Finding the biaxial strain in the (0001) plane at which TiMoN2 (P-6m2) reaches a target volume per atom

At which biaxial strain in the (0001) plane does the volume per atom of TiMoN2 (P-6m2) reach 9.486 Å³, within 0.020 Å³? Calculations with PBEsol in Quantum ESPRESSO 7.5 answer this. Calculations can be done at -1, 0, +1 and +2 % and at no other setting.

At 0 %, the first run gives 9.648 Å³.

It is known that stretching a crystal usually gives it more volume. With the current value too high, the search continues at -1 %, which yields 9.492 Å³.

This is within the tolerance, and the search ends.